# Selecting among crystals of space group F-43m a crystal with a prescribed elastic constant C12

Among 10 crystals of space group F-43m, one is sought whose elastic constant C12 equals 127.80 GPa within 4.00 GPa. The candidates are calculated one after the other with rigid-ion Morse in LAMMPS.

For each candidate, the mean nearest-neighbour distance has already been calculated. The values are as follows.

| candidate | mean nearest-neighbour distance (Å) |
|---|---|
| SnSiO4 | 1.66 |
| Zn4SiSnO8 | 1.84 |
| MgZnAl4O8 | 1.91 |
| GeSnO4 | 1.75 |
| MgAl4CoO8 | 1.92 |
| Mg4SiGeO8 | 1.80 |
| CaCr4CoO8 | 2.03 |
| SiGeO4 | 1.63 |
| MgCr4NiO8 | 1.98 |
| Mg4SiSnO8 | 1.85 |

Since earlier results for crystals of space group F-43m show that a larger mean nearest-neighbour distance mostly accompanies a higher elastic constant C12, this relation serves as a guide in choosing among the candidates.

For SnSiO4, the first candidate, the calculation gives 89.58 GPa. The value is too low. Taking Mg4SiGeO8 next, whose mean nearest-neighbour distance is 1.80 Å and thus larger, gives 125.40 GPa. As this agrees with the target value of 127.80 GPa within the tolerance, this crystal is the one sought.